For Si3Ge4Sn3 (Cm), the question is which biaxial strain in the (001) plane brings the volume per atom to 24.37 Å³, within 0.04 Å³. This is answered by calculations with PBEsol in GPAW 26.7.0. Runs are limited to -3, -2, -1 and 0 %, and no intermediate settings are available.

Starting at 0 %, we obtain 24.94 Å³. Physically, stretching a crystal usually gives it more volume. As the value so far is too high, the next run was made with −1 %, which yields 24.62 Å³. A straight line through the last two runs reaches the target at about −1.8 %. The nearest available setting is −2 %, which gives 24.34 Å³. The target value is thus reached within the tolerance, and the search ends at this point.

A summary of these runs, in the order in which they were performed, is given in the following table.

```
strain (%),volume per atom (Å³)
0,24.94
-1,24.62
-2,24.34
```